### Control of volume per atom in Ga3AlN4 (Pm) by biaxial strain in the (001) plane

Using VASP at the PBE level, we search for the biaxial strain in the (001) plane at which Ga3AlN4 (Pm) attains a volume per atom of 11.00 Å³, to within 0.02 Å³. The settings considered here are limited to -3, -2, -1 and 0 %.

The first calculation, at 0 %, gives 11.48 Å³. The result to date is too high. It is established that stretching a crystal usually gives it more volume, so the search continues with -2 %, for which a value of 11.16 Å³ is obtained.

From a linear estimate through the last two points, the target should lie at roughly -3.0 %. At -3 %, the closest available setting, we obtain 11.01 Å³. Agreement with 11.00 Å³ is thus achieved within the tolerance, concluding the search after three runs.